The question here is which of 12 films that contain oxygen has an electron affinity of 4.950 eV, within 0.100 eV. We calculate the electron affinity for one candidate at a time with AM05 in SIESTA 5.4.2. These calculations start from structures that had already been relaxed with PBEsol.

We start from the band gap of the candidates, which earlier calculations have already provided.

```
candidate        crystal structure                    film  band gap (eV)
GeSnO4(001)                P-42_1m                   6.1 Å          1.250
MgSnO2(010)                 P2_1/m                   3.5 Å          1.725
NbMnO4(100)                  I-4m2                   3.9 Å          0.925
TaAlO4(010)                   Pbcn                  16.9 Å          3.141
YTaO4(010)                    P2/c                  10.8 Å          4.074
InGaZnO4(11-20)                R3m                   8.3 Å          1.516
TaNbO5(010)                     Cm                   9.6 Å          1.953
CaSnO3(0001)                   R-3                  20.3 Å          3.122
ZrGeO4(001)                      –  10 Å, O at the surface          3.738
CdAs2O6(11-20)               P-31m                   4.9 Å          2.250
ZrTiO4(001)                   C2/m                  19.4 Å          2.949
SiO2(100)                   rutile                   6.3 Å          4.491
```

Among films that contain oxygen, a larger band gap has mostly gone together with a smaller electron affinity in earlier results, which helps guide the choice here.

We start with TaAlO4(010), which gives 3.745 eV. That is too low. The next candidate, CdAs2O6(11-20), has a smaller band gap (2.250 eV) and gives 5.179 eV. That is too high, so we pick a crystal with a larger band gap next: ZrTiO4(001), whose band gap is 2.949 eV. It gives 4.991 eV. With 4.991 eV, ZrTiO4(001) is within range of 4.950 eV. The search needed three runs.